The aim here is to find which of 8 crystals of space group C222 has a bulk modulus of 86.9 GPa within 4.0 GPa, calculating the bulk modulus with rigid-ion Morse in LAMMPS 22 Jul 2025 for one candidate at a time.

For each candidate, the mean nearest-neighbour distance is already known from previous calculations and is shown below.

| candidate | mean nearest-neighbour distance (Å) |
|---|---|
| Zr2TiSnO8 | 2.0088 |
| ZrGe2SnO8 | 1.9113 |
| Ti2SnO6 | 1.7941 |
| Zr2GeO6 | 1.8450 |
| Zr3TiO8 | 2.0222 |
| Ti2GeO6 | 1.7438 |
| ZrTi3O8 | 1.9254 |
| Ti3SnO8 | 1.9239 |

Among crystals of space group C222, a larger mean nearest-neighbour distance has mostly gone along with a higher bulk modulus in earlier results, which served as a guide in this search.

For Zr2TiSnO8, the first candidate, the calculated bulk modulus is 188.4 GPa. The value is too high, which points to a crystal with a smaller mean nearest-neighbour distance, and Zr2GeO6, whose mean nearest-neighbour distance is 1.8450 Å, yields 86.4 GPa. This crystal meets the target within the tolerance and ends the search.